We search for the strain along [010] under uniaxial stress that brings the volume per atom of PtIrW2 (Pmm2) to 15.04 Å³, with a tolerance of 0.01 Å³. Each run uses PBEsol in VASP. The choice of settings is limited to 0, +1, +2 and +3 %.

We start at 0 % and obtain 14.88 Å³. It is known that stretching a crystal usually gives it more volume. The value so far is too low, so the next run uses +2 %, with a result of 15.04 Å³. The value is close enough to the target, so the search ends after two runs.